BC2N (Pmm2): setting minimum optical phonon frequency by strain along [010] under uniaxial stress

Goal: find the strain along [010] under uniaxial stress at which the minimum optical phonon frequency of BC2N (Pmm2) reaches 645 cm⁻¹, within 10 cm⁻¹. Calculations with PBE in VASP 6.6.1. Runs are possible only at 0, +1.5, +3 and +4.5 %.

Starting at 0 %: 700 cm⁻¹. Run one sat at the edge of the available settings and came out too high. With one side left to search, +3 % is next. Result: 581 cm⁻¹.

Drawing a line through the last two results gives about +1.4 %. At +1.5 % the result is 645 cm⁻¹. This result is close enough to 645 cm⁻¹, and the search ends.